Selection of a crystal from crystals that contain rhenium by its formation energy

The question is which of 12 crystals that contain rhenium has a formation energy of -1.787 eV/atom, within 0.090 eV/atom. The formation energy is calculated for one candidate at a time with PBEsol in VASP 6.6.1.

From earlier calculations, mean nearest-neighbour distance is available for every candidate and is given in the table below.

| candidate | mean nearest-neighbour distance (Å) |
|---|---|
| NbRe2 (CdI2 type) | 2.708 |
| ZrNbRe2 (C2/m) | 2.755 |
| OsRe7 (P-6m2) | 2.719 |
| UReB4 (Cmmm) | 1.967 |
| AgRe4 (I4/mmm) | 2.704 |
| ReWO6 (Fm-3m) | 1.884 |
| ReMoO6 (P42_12) | 1.857 |
| NiReSb (half-Heusler) | 2.521 |
| Co2ReSi (Heusler) | 2.476 |
| TiRe3Te4S4 (R3m) | 2.466 |
| Re2W3 (R-3m) | 2.680 |
| CsGaRe2O6 (P4/mmm) | 1.989 |

For crystals that contain rhenium, earlier results show that a larger mean nearest-neighbour distance mostly goes with a higher formation energy. This was used to guide the choice.

1. A first calculation for Re2W3 yields 0.085 eV/atom.
2. To bring the result down, ReMoO6 was tried, having a smaller mean nearest-neighbour distance of 1.857 Å. It gives -1.821 eV/atom.

The search therefore stops here, since this is the crystal that was sought.